## Finding the right share of K replaced by Na for a chosen volume per atom in KInTe2 (I4/mcm)

We want the share of K replaced by Na at which KInTe2 (I4/mcm) has a volume per atom of 32.41 Å³, to within 0.20 Å³, and we find it with PBEsol calculations in VASP 6.6.1. Results can be obtained for 0, 25, 50, 75 and 100 % and nothing in between.

At 0 %, the first calculation comes out at 33.33 Å³.
The opening run sat at one end of the range of settings, and its value was too high. With only one direction left to explore, we move to 25 %, which produces 32.48 Å³.
That is close enough, and the search ends.